Task: find the share of Bi replaced by As at which the mean nearest-neighbour distance of Ca4Bi2O (I4/mmm) reaches 2.6610 Å, within 0.0050 Å. Each run calculates the mean nearest-neighbour distance with r2SCAN in VASP 6.6.1. Only the settings 0, 25, 50, 75 and 100 % are available for runs.

Starting at 100 %, the result is 2.5723 Å. The first run used an end of the available range and gave a value below the target. Only settings on one side remain, so 50 % is run next. It gives 2.6592 Å. The result lies within the tolerance of the target, and the search stops after two runs.